This search looks for the biaxial strain in the (001) plane that brings the band gap of Ga2O3 (C2/m) to 2.42 eV, to within 0.03 eV, using PBEsol calculations in Quantum ESPRESSO. The set of permitted settings is limited to -2.4, -1.2, 0, +1.2 and +2.4 %.

The search starts at 0 %, where the result is 2.23 eV.

This is too low, and one run does not show which way to go. A second run at -1.2 % gives 2.34 eV.

The last two runs define a straight line that meets the target at about -2.1 %. The nearest possible setting, -2.4 %, yields 2.43 eV.

This value is close enough to the target, and the search stops here.